Suppose we need the mean nearest-neighbour distance of PbZrO3 (Amm2) to be 2.0959 Å, to within 0.0010 Å. At which biaxial strain in the (001) plane does that happen? Calculations with r2SCAN in VASP 6.6.1 can tell us. You cannot pick any value you like here. Runs are possible at -1.6, -0.8, 0, +0.8 and +1.6 %, and at no other settings.

Starting at 0 %, the result is 2.1014 Å.

So far the value is too high. Since stretching a crystal usually moves its atoms apart, the next setting should lie on the side this points to, so we try −0.8 %. It gives 2.0965 Å. That is within the tolerance of the target, so the search is finished.